### The elastic constant C44 across crystals of space group R3m: a search for a set value

Which of 10 crystals of space group R3m has an elastic constant C44 of 99 GPa, within 4 GPa, is determined by calculating the elastic constant C44 of one candidate at a time with PET-OMat-S in UPET. The candidates and their mean nearest-neighbour distance, known from earlier calculations, are as follows.

```
candidate   mean nearest-neighbour distance (Å)
Ga5As4N                                    2.33
Al2Ga3P4N                                  2.24
Al4InP4N                                   2.26
AlGa6Sb7                                   2.69
Au3Pd3Sn2                                  2.82
Zr2Co2BiSb                                 2.63
Ta3VWC5                                    2.19
Al3Ga4N7                                   1.93
HfVWC2                                     2.14
In5Sb4P                                    2.78
```

Earlier results show that for crystals of space group R3m the elastic constant C44 is mostly lower when the mean nearest-neighbour distance is larger. The choice of candidates follows this trend.

The first candidate is Ga5As4N, with a calculated elastic constant C44 of 33 GPa.

As the result lies below the target, Al3Ga4N7 is chosen next for its smaller mean nearest-neighbour distance of 1.93 Å. It yields 100 GPa.

The result agrees with the target of 99 GPa within the tolerance, and this crystal is therefore the one that was sought.